### Mean nearest-neighbour distance of AlCdSbTe (R3m) as a function of share of Al replaced by Ga, and where it meets the target

For AlCdSbTe (R3m), the aim is to find the share of Al replaced by Ga at which the mean nearest-neighbour distance becomes 2.7040 Å, within 0.0005 Å. This was done with PET-MAD-S 1.6, using UPET. I should say that runs are possible at 0, 33.3, 66.7 and 100 % and at nothing in between.

The first run was at 66.7 %, with a result of 2.7094 Å.

This is above the target, but a single run doesn't show which way to move. A second run at 100 % gave 2.7130 Å.

Since the last step took the result further from the target, the next run was at 0 %, in the opposite direction. It gave 2.7039 Å.

This result is close enough to 2.7040 Å, so no further runs are needed. The search took three runs in total.